Li2VSe2 (Fmm2), in-plane stress. Want 0.703 GPa, within 0.100 GPa. Will scan biaxial strain in the (001) plane. PBEsol calculations in GPAW. Settings are limited to -2, -1, +1 and +2 %. Other values cannot be run.

First calculation at +2 % gives 1.323 GPa. The result is too high. From physics, more stretching needs more tensile stress. So the search goes to +1 %. It gives 0.673 GPa. That is within the tolerance. We stop here. Interpolation puts exactly 0.703 GPa at roughly +1.05 %.